Let us find, among 16 crystals of space group R-3m, one whose shear modulus is 45.0 GPa within 6.0 GPa. We calculate the candidates one by one with PET-OMat-S in UPET. For each candidate, the mean nearest-neighbour distance is known from earlier calculations and is shown in the table.

| candidate | mean nearest-neighbour distance (Å) |
|---|---|
| AuIrSe2 | 2.461 |
| ScNbC2 | 2.263 |
| CoRu4 | 2.624 |
| CoNiMo2Si2 | 2.416 |
| TaCr4C5 | 2.072 |
| Cr7W6 | 2.527 |
| TiTaSi2 | 2.549 |
| NaInS2 | 2.730 |
| Hf2PN | 2.380 |
| TiAl2Rh | 2.640 |
| Pb2Se3S | 2.802 |
| Fe2Ni2AsP | 2.271 |
| Sr10As5Br4Cl | 3.155 |
| YbMnO2 | 2.313 |
| TaVB2 | 2.198 |
| SiGe5N8 | 1.924 |

For crystals of space group R-3m, earlier results show the mean nearest-neighbour distance and the shear modulus mostly moving in opposite directions, so a larger mean nearest-neighbour distance suggests a lower shear modulus. That guides our choice.

The first candidate is SiGe5N8. Its shear modulus comes out as 177.7 GPa. That's above the target. Next is TiAl2Rh, whose mean nearest-neighbour distance is larger at 2.640 Å, and it gives 40.3 GPa. The result is close enough, so the search can stop here with this crystal.